Using VASP with r2SCAN, we search for the share of In replaced by Al at which the volume per atom of In2O3 (R-3c) comes to 8.58 Å³ within 0.20 Å³. Runs are only possible at the following settings: 0, 25, 50, 75 and 100 %.

We start at 25 %, which gives 11.57 Å³.

The value is above the target. One run alone cannot tell us the direction, so we try 0 % next and obtain 12.83 Å³.

A linear estimate through the two most recent results points to about 84 %. At 75 %, the nearest setting available, we get 9.42 Å³.

A linear estimate from the last two results puts the target near 93 %. We therefore run at 100 %, the closest available setting, and obtain 8.48 Å³.

That is within the tolerance, so the search stops here.

The table below lists all of these runs in the order in which they were made.

| share replaced (%) | volume per atom (Å³) |
|---|---|
| 25 | 11.57 |
| 0 | 12.83 |
| 75 | 9.42 |
| 100 | 8.48 |